## Finding a crystal with a chosen formation energy among crystals that contain yttrium

Which of 13 crystals that contain yttrium has a formation energy of −1.39 eV/atom, within 0.10 eV/atom? To answer this, candidates are calculated one after another with PBE in CP2K.

Earlier calculations provide the mean nearest-neighbour distance of each candidate, as listed below.

| candidate | structure | mean nearest-neighbour distance (Å) |
|---|---|---|
| YGaInP3 | C2/m | 2.6870 |
| Li4YSbO6 | C2 | 2.0777 |
| Y2Al3N5 | Immm | 2.1398 |
| Y3TaO7 | Cmme | 2.1436 |
| Y2TaNbO8 | Immm | 2.0251 |
| YSc2N3 | P2_1/m | 2.2671 |
| YScAl2O6 | R32 | 1.9478 |
| Y2Hf2O7 | C2/m | 2.0128 |
| YTaO4 | Pmn2_1 | 1.9421 |
| LaYCl6 | P-6 | 2.8842 |
| Y2O3 | P-3m1 | 2.2857 |
| YN | zinc blende | 2.2882 |
| LuY3Mg2 | C2 | 3.4033 |

The choice was guided by earlier results for crystals that contain yttrium, among which those with a larger mean nearest-neighbour distance mostly also have a higher formation energy. The first calculation, for Y2O3, gives −3.52 eV/atom. The result is below the target, so we choose a crystal with a larger mean nearest-neighbour distance, namely LaYCl6 (2.8842 Å). It gives −2.39 eV/atom. Since the value is too low, the next candidate is LuY3Mg2, with a larger mean nearest-neighbour distance of 3.4033 Å. Its result is 0.04 eV/atom. The search ends here without a match. After three runs, the results and the search rule place the mean nearest-neighbour distance of the wanted crystal between 2.8842 Å and 3.4033 Å, but no remaining candidate falls in that interval. LaYCl6 came closest at −2.39 eV/atom.